# Finding the right elastic constant C12 among crystals that contain boron

We looked among 13 crystals that contain boron for one whose elastic constant C12 came to 86.68 GPa, within 3.00 GPa, calculating one candidate after another with PET-OMat-S in UPET 0.3.1.

For each candidate, the volume per atom was known from previous calculations. These values are collected in the following table.

```
candidate	volume per atom (Å³)
Al2B3As5 (R3m)	17.6
AlBAs2 (P3m1)	18.7
Al2InBAs4 (P3m1)	22.5
Al4BSb2As3 (R3m)	24.3
CaCrB2O6 (R-3)	10.5
Zn3Ge3B2C2 (P-6m2)	13.3
GaB4PN4 (R3m)	8.1
TiTa3B4 (Pm-3m)	12.0
In3BP4 (P-43m)	21.9
Fe5SnB2 (I4/mcm)	11.4
AlInB4N6 (P3m1)	8.2
LaBC (I4mm)	18.7
Li3Ti2Ir3B (R3m)	12.9
```

Previous calculations on crystals that contain boron had shown a tendency for the elastic constant C12 to be lower when the volume per atom was larger. That tendency guided which candidate came next.

The calculation for AlBAs2, the first candidate, gave 39.15 GPa. With the result too low, the next pick was Fe5SnB2, whose volume per atom was smaller at 11.4 Å³. It gave 101.62 GPa. According to a linear estimate, the target corresponded to a volume per atom of about 13.1 Å³. The best match left was Li3Ti2Ir3B, at 12.9 Å³, giving 101.96 GPa. The value for Li3Ti2Ir3B ended up further from the target, so the volume per atom evidently did not settle everything. The search proceeded. With the result too high, the next pick was Zn3Ge3B2C2, whose volume per atom was larger at 13.3 Å³. It gave 86.44 GPa. That was close enough to 86.68 GPa, so this crystal was the one the search had been looking for. It took four runs.